The question is which of 9 gold-doped crystals that contain palladium has a substitution energy within 0.050 eV of -0.267 eV. SevenNet-l3i5 calculations in SevenNet 0.13.0 are done for one candidate at a time.

For each candidate, the distance to the site's neighbours is already known from earlier calculations and is shown in the table.

```
candidate   crystal structure                      defect  mean distance to neighbours (Å)
Pd2Si                    Pnma  Au-doped, cell of 24 atoms                            2.515
Ni2PdPtSi4                 Pm  Au-doped, cell of 32 atoms                            2.680
Pd4Pt2Si3                Amm2  Au-doped, cell of 36 atoms                            2.558
PdSe2                    Pa-3  Au-doped, cell of 24 atoms                            2.770
Pd                        fcc  Au-doped, cell of 27 atoms                            2.817
LiGa2Pd               Heusler  Au-doped, cell of 32 atoms                            2.752
Ni2Pd                  I4/mmm  Au-doped, cell of 27 atoms                            2.710
Al3Pd2                  P-3m1  Au-doped, cell of 30 atoms                            2.776
PdPtSi2                Pmn2_1  Au-doped, cell of 32 atoms                            2.756
```

Among gold-doped crystals that contain palladium, a larger distance to the site's neighbours has mostly gone together with a lower substitution energy in earlier results, and the choice was made accordingly.

The search begins with Au-doped PdPtSi2, which gives 1.457 eV.

The value is above the target, and Au-doped Pd, with a larger distance to the site's neighbours of 2.817 Å, is tried next. It gives -0.280 eV.

This is the crystal being searched for, and the search ends after two runs.